## Screening crystals that contain zinc for a target band gap

Among 14 crystals that contain zinc, the search looks for a band gap of 1.0 eV, within 0.1 eV. Each candidate is calculated in turn with vdW-DF-cx in SIESTA 5.4.2. The candidates and their known mean atomic masses:

```
candidate          mean atomic mass (u)
ZnSn2Te3 (P-3m1)                  114.3
ZnGa4CdO8 (F-43m)                  41.8
ZnCdSeS (P3m1)                     72.2
Mg2ZnCdS4 (Cm)                     44.3
ZnAg2SnS4 (I-42m)                  66.0
Zn2IN (P3m1)                       67.9
Zn4SiSnO8 (F-43m)                  38.3
MgZn2O3 (P3m1)                     33.8
Mg5Zn2S7 (Immm)                    34.1
ZnCdSnO4 (Pmma)                    51.5
ZnPbS2 (Cm)                        84.2
MgZn3S4 (P3m1)                     43.6
Zn2Au (I4/mmm)                    109.2
ZnS (R3m)                          48.7
```

Among crystals that contain zinc, a higher mean atomic mass has mostly gone with a smaller band gap in earlier results, and the choice follows this. Calculated first, Zn4SiSnO8 has a band gap of 1.3 eV. The result exceeds the target, so the search moves to a higher mean atomic mass: ZnS (48.7 u) yields 2.4 eV. For ZnS, the result moved away from the target. Mean atomic mass does not tell the whole story, so the search continues. Since the result is above the target, I picked ZnPbS2, with a higher mean atomic mass of 84.2 u. Its result is 0.9 eV. The match to 1.0 eV identifies this crystal as the one sought. Three runs were made in all.